The question here is at which biaxial strain in the (0001) plane the density of Na3Sb (P6_3/mmc) reaches 2.640 g/cm³, within 0.007 g/cm³. Calculations with r2SCAN in the unnamed plane-wave code are used to answer it. Calculations are available only at the following settings: -1.5, -0.75, 0, +0.75 and +1.5 %.

The first run, at 0 %, gives 2.718 g/cm³.

With the result too high, we can rely on a simple physical fact: stretching a crystal usually lowers its density. The setting that this suggests next is +1.5 %, and it gives 2.644 g/cm³.

This is within the tolerance, so the search ends here after two runs.